Target: a minimum direct gap of 0.92 eV for MnPS3 (C2/m), to within 0.01 eV, by varying the biaxial strain in the (001) plane. Calculations were done with LDA in SIESTA 5.4.2. Before the calculations, the structures were relaxed using rev-vdW-DF2. The settings open to us are limited to -1.6, -0.8, 0, +0.8 and +1.6 %.

At 0 % the result is 0.97 eV. Too high, but a single run gives no direction, so we added a run at -0.8 %. It gives 0.92 eV. This is close enough to 0.92 eV, and the search ends after two runs.